## Reaching a target volume per atom in Ti2CO (R-3m) by varying the biaxial strain in the (11-20) plane

The question: at which biaxial strain in the (11-20) plane does the volume per atom of Ti2CO (R-3m) reach 10.25 Å³, within 0.03 Å³? Calculations with PBE in CP2K answer it. Runs are available only at -2, -1, 0, +1 and +2 %.

The starting point is −1 %. There the value is 9.96 Å³.

At this point the value is too low. A known fact helps here: stretching a crystal usually gives it more volume. It points the search toward +1 %. The value for +1 % is 10.24 Å³.

That result is close enough to the target of 10.25 Å³. The search stops here.